Finding a crystal with a set shear modulus among crystals of space group P-4m2 that contain tellurium

Which of 10 crystals of space group P-4m2 that contain tellurium had a shear modulus of 15.9 GPa, within 0.2 GPa? We calculated one candidate after another with PET-MAD-S 1.6 in UPET. Values of volume per atom for all candidates were already available from earlier calculations:

```
candidate    volume per atom (Å³)
Cd2TeSe                    32.017
Cd6Te5S                    33.392
Hg6Te5S                    33.843
Ga3AgAs2Te2                26.614
LiIn3Sb2Te2                34.041
AgInTe2                    33.991
ZnCdTe2                    31.711
Cd4TeSeS2                  28.485
Mg4Te3S                    30.586
NaIn3Sb2Te2                36.691
```

The choice was guided by earlier results for crystals of space group P-4m2 that contain tellurium: a larger volume per atom mostly went with a lower shear modulus.

The first candidate was Hg6Te5S, with a shear modulus of 12.7 GPa.

This was too low, so the next candidate had a smaller volume per atom: Cd2TeSe, at 32.017 Å³. It gave 13.6 GPa.

A straight line through the last two results put the target at a volume per atom of about 27.351 Å³. Of those left, Ga3AgAs2Te2 came nearest, at 26.614 Å³, and gave 24.7 GPa.

From a straight line through the two latest results, the target lay near a volume per atom of 30.897 Å³. We took Mg4Te3S, at 30.586 Å³, and obtained 14.2 GPa.

Too low: the next choice was Cd4TeSeS2, whose volume per atom was smaller at 28.485 Å³. The result was 16.0 GPa.

The target of 15.9 GPa was met by Cd4TeSeS2, which gave 16.0 GPa.